I want to know at which biaxial strain in the (0001) plane the density of AlBAs2 (R3m) reaches 4.43 g/cm³, within 0.01 g/cm³. I answer this with PBEsol calculations in GPAW. The available runs cover -2, -1, 0, +1 and +2 % and nothing in between.

My first calculation is at 0 %. It gives 4.29 g/cm³. At this point the value was too low, and it is known that stretching a crystal usually lowers its density. Following that, I tried -2 %, which gave 4.43 g/cm³. That is close enough, so no further runs were needed.